Let's find which of 14 crystals that contain strontium reaches a bulk modulus of 81.46 GPa, within 5.00 GPa. The bulk modulus of each candidate comes from PBEsol in the unnamed code, one at a time. Each candidate's volume per atom is already known from earlier calculations, and the table shows them.

```
candidate,structure,volume per atom (Å³)
Sr2MnO3,Immm,14.23
SrZn2Ag,P4/mmm,20.73
SrCaSn2O6,Fm-3m,13.18
Sr2Li2SeSF2,P4mm,17.79
SrCdSi,P-6m2,26.14
SrHfTi2O6,P4/mmm,11.33
SrCaF4,P4/mmm,14.58
SrY2CoO5,Immm,12.80
Sr3Cu2PbO6,P-1,14.34
BaSr3Sb2O,I4mm,30.95
SrScC4,C2/m,13.93
Sr4TeS3,Pm-3m,29.20
Sr2Ca2As2O,Imm2,24.50
Sr2HfTiO6,P4/mmm,12.81
```

Earlier results for crystals that contain strontium show that those with a larger volume per atom mostly have a lower bulk modulus. That gives us a way to choose the next candidate.

Let's begin with Sr2Li2SeSF2. Its bulk modulus is 51.65 GPa. We're under the target, so the next candidate should have a smaller volume per atom. SrScC4 has 13.93 Å³, and it comes out at 88.49 GPa. Using a straight line through the two latest results, we'd want a volume per atom of about 14.67 Å³. Among those left, SrCaF4 is nearest at 14.58 Å³, and its result is 78.87 GPa. This is close enough to the target of 81.46 GPa, so the search can stop with this crystal.